The question here is at which biaxial strain in its plane the minimum direct gap of GeSnSb4Te8 (single layer) reaches 0.61 eV, to within 0.01 eV. We answer it with SCAN calculations in VASP 6.6.1. Before these calculations, all structures had been relaxed using PBEsol. We can run calculations at 0, +1, +2 and +4 % and at no other settings.

The first run, at 0 %, gives 0.75 eV. The first setting tried sits at the edge of the range, and the result was too high. Only settings on one side are left to try. +2 % comes next and yields 0.70 eV. Since the last step fell short of the target while moving the right way, we continue to +4 %. The result is 0.62 eV. The result lies within the tolerance, which ends the search after three runs.

For reference, all runs are set out here in chronological order.

```json
[
  {"strain (%)": 0, "minimum direct gap (eV)": 0.75},
  {"strain (%)": 2, "minimum direct gap (eV)": 0.70},
  {"strain (%)": 4, "minimum direct gap (eV)": 0.62}
]
```